The aim is a pressure of 5 GPa for Nb (Pm-3m), with a tolerance of 2 GPa. The required volume per atom is located by a series of BLYP calculations in VASP 6.6.1. The settings considered here are restricted to 18.54, 19.382, 20.225, 21.91 and 23.596 Å³.

An initial run is made at 23.596 Å³ and results in −11 GPa.
It is known that a smaller volume means a higher pressure. With the current value too low, the calculation was therefore repeated at 21.91 Å³, which yielded −4 GPa.
A linear estimate from the last two runs places the target near 19.74 Å³. The closest setting available is 19.382 Å³, and it yields 11 GPa.
From a straight line through the two most recent results, the target is expected at about 20.39 Å³. The run is made at 20.225 Å³, the nearest available setting, and gives 5 GPa.
The target is thus reached within the tolerance, and the search was completed after four runs.